Finding the pressure that gives CdS (zinc blende) a target density

For CdS (zinc blende), the pressure is changed until the density comes to 5.313 g/cm³, within 0.020 g/cm³. Method: PBEsol. Program: VASP. Runs are available only at 0, 2, 4, 6 and 8 GPa.

First run: 0 GPa, giving 4.836 g/cm³. The value so far is too low. Since pressure raises the density, the next setting is 2 GPa. It gives 4.983 g/cm³. The last two runs, joined by a straight line, point to about 6.5 GPa. The closest available setting is 6 GPa, which gives 5.242 g/cm³. A linear estimate from the last two runs puts the target at about 7.1 GPa. The next run is at 8 GPa, the nearest setting. Result: 5.356 g/cm³. Neither 6 GPa nor 8 GPa gives a result within the tolerance, though 5.313 g/cm³ lies between the two. The best available is 8 GPa, which gives 5.356 g/cm³. Interpolating linearly gives about 7.2 GPa for the target.

All runs are listed below in the order in which they were made.

```
pressure (GPa)  density (g/cm³)
0                         4.836
2                         4.983
6                         5.242
8                         5.356
```